To find where the electron affinity of AlP (zinc blende) comes to 3.842 eV, within 0.040 eV, we vary the thickness of a film with (110) faces and calculate each setting with PBEsol in VASP. The structures come from an earlier relaxation with PBE. Each candidate setting must come from this list: 3.9, 7.8, 11.7 and 15.6 Å.

A first calculation at 7.8 Å yields 4.425 eV. Too high. To find the direction, we add a run at 3.9 Å and obtain 3.830 eV. This result lies close enough to the target of 3.842 eV, and the search ends after two runs.